### A crystal with a chosen minimum direct gap among crystals of three elements

Among 11 crystals of three elements, we look for a crystal whose minimum direct gap equals 0.9 eV within 0.1 eV. Each candidate is calculated in turn with LDA in SIESTA. Earlier calculations report the formation energy of all candidates, and the table below summarises these values.

\begin{tabular}{lr}
\hline
candidate & formation energy (eV/atom) \\
\hline
ZnPb4Se5 (I4/mmm) & -0.4897 \\
Zn5Se4S (R3m) & -0.6290 \\
AlGaS3 (Cm) & -1.0118 \\
Al6SbAs5 (P3m1) & -0.4225 \\
ZnSnN2 (Pna2\_1) & -0.4285 \\
MgSn2O4 (Imma) & -2.0275 \\
ZrHfO4 (I4\_1/amd) & -3.9700 \\
Be3CdO4 (Pm) & -2.3762 \\
Sc2AlN3 (P-3m1) & -2.2760 \\
ScBN2 (R3m) & -1.2594 \\
AlGaS3 (R32) & -1.0887 \\
\hline
\end{tabular}

For crystals of three elements, earlier results link a higher formation energy to a smaller minimum direct gap in most cases, which directs the search.

1. A first calculation for ZrHfO4 gives 3.5 eV.
2. To bring the value down, we select Zn5Se4S, whose formation energy of -0.6290 eV/atom is higher, and obtain 1.4 eV.
3. Since the result is too high, the next candidate has a higher formation energy. For Al6SbAs5 (-0.4225 eV/atom), we obtain 0.9 eV.

The result identifies this crystal as the one sought.